## Finding the strain along [100] under uniaxial stress that gives PdPtSi2 (Pmn2_1) a chosen transverse strain

For PdPtSi2 (Pmn2_1), the transverse strain depends on the strain along [100] under uniaxial stress. We look for the setting that gives -0.394 %, within 0.040 %, using PBEsol in VASP 6.6.1. Not every setting can be computed. The runs are limited to -1, -0.5, +0.5 and +1 %.

We start at -1 %. The result is 0.402 %. Here the result is too high. Since a crystal that is stretched in one direction usually shrinks across it, we can tell where to look rather than guess. The next run uses +0.5 %, and it yields -0.195 %. A straight line through the last two runs reaches the target at about +1.00 %. The nearest available setting is +1 %, which gives -0.385 %. That value is near enough to the target, so we stop after three runs.